At what share of In replaced by Ti does the lattice parameter a of ScInN2 (P3m1) reach 3.7088 Å within 0.0080 Å? Runs with r2SCAN in the unnamed code settle this. Calculations are available only at 0, 11.11, 16.67 and 25 %, so the answer must be chosen from these settings.

A first calculation at 11.11 % yields 3.5540 Å. With the value below the target and no slope available from one run, a second run is made at 0 %, giving 3.5460 Å. Because the value moved the wrong way, the direction is reversed and 25 % is tried, giving 3.7126 Å. This agrees with the target of 3.7088 Å within the tolerance, so the search ends after three runs.